The aim is to find the strain along [0001] under uniaxial stress at which the transverse strain of Ge3Sn (P6_3mc) reaches 0.254 %, within 0.060 %. Calculations with LDA in VASP 6.6.1 are used to answer this. Calculations are available only at -3, -1.5, +1.5 and +3 %, so the question can be answered only for these settings.

At +3 %, the initial calculation yields -0.524 %. Given that a crystal that is stretched in one direction usually shrinks across it, and that the present value is too low, the setting -1.5 % follows. Its result is 0.288 %. The result is close enough to the target value of 0.254 %, so the search ends after two runs.